Finding the biaxial strain in the (010) plane that sets the density of TaNbN2 (Cm)

The target is a density of 9.49 g/cm³ for TaNbN2 (Cm), with a tolerance of 0.01 g/cm³. The biaxial strain in the (010) plane is varied, and each setting is calculated with PET-OMat-S in UPET 0.3.1. Only the values -3, -2, -1 and 0 % can be sampled in the calculations.

At −2 %, the first run gives 9.62 g/cm³. The value so far is too high. We know that stretching a crystal usually lowers its density. The next run therefore used 0 %. It gave 9.49 g/cm³. This result lies close enough to the target of 9.49 g/cm³. The search stops after two runs.